The question now is at which biaxial strain in the (110) plane the volume per atom of HfSiO4 (I4_1/amd) reaches 10.60 Å³, to within 0.02 Å³. I answer it with HSE06 calculations in the unnamed code. Runs are possible at -2, -1, 0, +1 and +2 %, and at no other settings.

At 0 % I obtain 10.79 Å³. So far the result is too high, and I know that stretching a crystal usually gives it more volume. That points me to −1 %. It gives 10.70 Å³. A linear estimate based on the last two runs points to about −2.1 %. At −2 %, the nearest available setting, the result is 10.60 Å³. The result lies within the tolerance of the target, so I am done after three runs.